This entry determines, by calculations with MACE-MPA-0 in MACE 0.3.16, the pressure that brings the mean nearest-neighbour distance of Hf2N (rutile) to 2.2090 Å within 0.0030 Å. The settings open to calculation are restricted to 0, 4, 8 and 16 GPa.

Starting at 0 GPa, one obtains 2.2374 Å. The value so far is too high. Since pressure usually brings the atoms closer together, the next setting is 4 GPa, which gives 2.2220 Å.

Drawing a straight line through the two latest results gives roughly 7.4 GPa. The run is made at 8 GPa, the nearest available, and returns 2.2078 Å. This falls within the tolerance of the target, so the search ends.